Question: which of the 16 crystals that contain tantalum reaches a density of 11.08 g/cm³, within 0.30 g/cm³? It is answered by calculating one candidate at a time with EAM in LAMMPS.

Known in advance is the mean atomic mass of every candidate:

```
candidate            mean atomic mass (u)
TaFe2 (cubic Laves)                    98
Ta4NiPt (I422)                        163
Ta4WMo5 (P4/mmm)                      139
TaW4 (C2/m)                           183
Ta5Pt2W (P-4m2)                       185
TiTaMo2 (Pmmm)                        105
TaCu5 (P6_322)                         83
Ta8Ni3Pt (I4/m)                       152
TaCu2 (P6/mmm)                        103
ZrTaW (Imma)                          152
TiTa (P3m1)                           114
TiTaAg2 (P2/m)                        111
TaAu3 (Fm-3m)                         193
Ta2WMo2 (Cm)                          148
TaMo7 (C2/m)                          107
TaW3 (Fm-3m)                          183
```

Earlier results for crystals that contain tantalum show that those with a higher mean atomic mass mostly have a higher density. This guides the choice of the next candidate.

First comes Ta4WMo5. Its density is 13.93 g/cm³.

That is too high, so a crystal with a lower mean atomic mass comes next: TaCu2, with a mean atomic mass of 103 u. It gives 12.43 g/cm³.

The result lies above the target, so TaCu5, whose mean atomic mass is lower at 83 u, is tried. It gives 11.20 g/cm³.

Here the crystal meets the target of 11.08 g/cm³, and no further candidates need checking.